r2SCAN calculations in the unnamed plane-wave code are run on 11 crystals of two elements, one at a time, until one shows a bulk modulus of 162 GPa within 10 GPa.

Known volumes per atom from earlier calculations, one per candidate:

| candidate | structure | volume per atom (Å³) |
|---|---|---|
| TaN | P-6m2 | 10.8 |
| SiO2 | Fd-3m | 16.9 |
| Mo2N | I4_1/amd | 12.0 |
| BaS3 | P-42_1m | 25.2 |
| GeO2 | rutile | 9.3 |
| VN | rock salt | 8.6 |
| SiS2 | Ibam | 26.5 |
| Li2S | antifluorite | 15.3 |
| AlN | P6_3/mmc | 9.7 |
| SiO2 | P4_12_12 | 14.3 |
| SrO | P6_3/mmc | 20.3 |

Earlier calculations on crystals of two elements show volumes per atom and bulk moduli mostly moving in opposite directions: a larger volume per atom tends to come with a lower bulk modulus. The search relies on this.

The first calculation, for AlN, gives a bulk modulus of 222 GPa. Since the value exceeds the target, we pick Mo2N, with a larger volume per atom of 12.0 Å³. Its result is 315 GPa. Mo2N goes against the rule of thumb, since its result lies further from the target. The volume per atom alone does not decide the outcome. To bring the value down, the next choice has a larger volume per atom: SrO, with 20.3 Å³, giving 75 GPa. A straight line through the last two results puts the target at a volume per atom of about 17.3 Å³. Of the remaining candidates, SiO2 (Fd-3m) comes nearest (16.9 Å³) and gives 158 GPa. The result meets the target, so this crystal ends the search.